**Tuning the lattice parameter a of MgZnO2 (R3m) by pressure**

This search determines the pressure that brings the lattice parameter a of MgZnO2 (R3m) to 3.147 Å, within 0.004 Å. Calculations use rigid-ion Morse and are performed in LAMMPS. Runs are available only at the following settings: 0, 3, 6 and 12 GPa.

Run 1, at 6 GPa: 3.184 Å.

The current result is too high. It is known that pressure usually shortens the lattice parameters. Accordingly, 12 GPa is chosen next. Result: 3.149 Å. The tolerance is met. No further runs are made.